Finding the share of In replaced by Ga that gives InN (zinc blende) a target density

Search for InN (zinc blende): at what share of In replaced by Ga is the density equal to 6.75 g/cm³, within 0.04 g/cm³? Each run is an r2SCAN calculation in the unnamed plane-wave code. Runs are available only at 0, 25, 50, 75 and 100 %.

First run: 100 %, giving 6.11 g/cm³. The first run used the setting at the end of the range, and its value was too low. Only settings on one side remain. The next run uses 50 % and gives 6.60 g/cm³. By a straight line through the last two results, the target lies near 35 %. So the next run is at 25 %. It gives 6.76 g/cm³. This is within the tolerance. The search ends.